Task: find which of 11 crystals of space group Imm2 that contain sulfur has an effective hole mass of 0.151 mₑ, within 0.030 mₑ. Effective hole mass is calculated one candidate at a time with PBEsol in VASP.

The minimum direct gap of each candidate is known from earlier calculations and is listed below.

| candidate | minimum direct gap (eV) |
|---|---|
| ZnCd2Hg2S5 | 0.4 |
| Zn2BeSe2S | 2.0 |
| Zn2BeSeS2 | 2.6 |
| Zn5TeSe3S | 1.0 |
| Mg5SeS4 | 2.8 |
| Be2HgSeS2 | 1.1 |
| Mg7SeS6 | 2.8 |
| Al2Se2S | 2.1 |
| Zn3Se2S | 1.4 |
| Cd3Se2S | 0.6 |
| Zn7Se6S | 1.3 |

For crystals of space group Imm2 that contain sulfur, earlier results link a larger minimum direct gap to a larger effective hole mass in most cases. This trend guides which candidate comes next.

Mg5SeS4 is calculated first and gives 0.772 mₑ. The result is above target. Next is Be2HgSeS2, with a smaller minimum direct gap of 1.1 eV, giving 0.710 mₑ. ZnCd2Hg2S5 follows, chosen for its smaller minimum direct gap of 0.4 eV. Result: 0.152 mₑ. This is close enough to 0.151 mₑ. The crystal sought has been found after three runs.